### Search among crystals that contain tungsten for a given mean nearest-neighbour distance

This search looked for a crystal among 9 crystals that contain tungsten whose mean nearest-neighbour distance came to 2.16 Å within 0.03 Å, calculating each candidate in turn with SCAN in VASP.

The table below gave the known mean atomic mass of each candidate.

```
candidate       mean atomic mass (u)
ZrWN (P3m1)                    96.36
AlWO4 (Cmmm)                   45.80
TaWN2 (P3m1)                   98.20
WMo3 (P2/m)                   117.92
TiWSi4 (Amm2)                  57.34
W4Mo (R-3m)                   166.26
WSiC2 (P6_3mc)                 58.99
In6WO12 (R-3)                  56.04
WSe3 (P6/mmm)                 105.19
```

Since earlier results for crystals that contain tungsten had mostly paired a higher mean atomic mass with a larger mean nearest-neighbour distance, this relation was used to pick the next candidate.

Calculation began with W4Mo, whose mean nearest-neighbour distance came out at 2.72 Å. A result that high called for a lower mean atomic mass. The next candidate, WSe3, with a mean atomic mass of 105.19 u, gave 2.45 Å. Since the value was above the target, the search moved to a lower mean atomic mass with WSiC2, at 58.99 u, which gave 1.93 Å. The value lay below the target. ZrWN, with a higher mean atomic mass of 96.36 u, was calculated next and gave 2.17 Å. The result matched the target of 2.16 Å within the tolerance, so this crystal was the one sought.